The task is to find the share of Fe replaced by Co at which MnFe3 (P4/mmm) has a maximum atomic spin moment of 3.20 μB, within 0.02 μB, using PBEsol in CP2K 2026.2. Calculations are available only at the following settings: 0, 33.3, 66.7, 83.3 and 100 %.

The first run, at 33.3 %, gives 2.57 μB. Since the value is too low and its trend unknown, a second run is made at 0 %. It yields 2.15 μB. By a linear estimate, the target lies at about 83 %. The next run uses the nearest available setting, 83.3 %, and gives 3.17 μB. Still short of the target, the next run goes further, to 100 %, and yields 3.21 μB. This is within the tolerance, which ends the search after four runs.